### Tuning the band gap of Mo4TeSe4S3 (Cm) through the strain along [010] under uniaxial stress

This search seeks the strain along [010] under uniaxial stress for which the band gap of Mo4TeSe4S3 (Cm) equals 0.612 eV within 0.009 eV. All runs are r2SCAN+rVV10 calculations in VASP 6.6.1. All crystal structures had previously been relaxed using r2SCAN+D3(BJ). Only the settings -1.6, -0.8, 0, +0.8 and +1.6 % are available for calculation.

Starting at +1.6 %, the result is 0.553 eV. At the starting setting, which lies at one end of the range, the value came out too low. All remaining candidates lie on one side of this setting. Of these, 0 % was run next. Its result is 0.668 eV.

Drawing a straight line through the last two runs gives about +0.78 %. At +0.8 %, the nearest available setting, the result is 0.610 eV. This result matches the target of 0.612 eV within the tolerance. The search ends here, after three runs.